### Search over pressure for the mean nearest-neighbour distance of Si6Ge7Pb2C (P3m1)

Target: a mean nearest-neighbour distance of 2.358 Å for Si6Ge7Pb2C (P3m1), within 0.001 Å. Setting varied: pressure. Method: MACE-MPA-0 in MACE. Values are available at 0, 0.5, 1 and 1.5 GPa. Other settings have no entries.

The search begins at 0 GPa, with a result of 2.374 Å. The last value was too high. It is known that pressure usually brings the atoms closer together. The next run therefore uses 0.5 GPa, and the result is 2.368 Å. By a straight line through the last two points, the target lies at about 1.33 GPa. Nearest setting: 1.5 GPa. Result: 2.358 Å. The result is within the tolerance, so no further run is needed.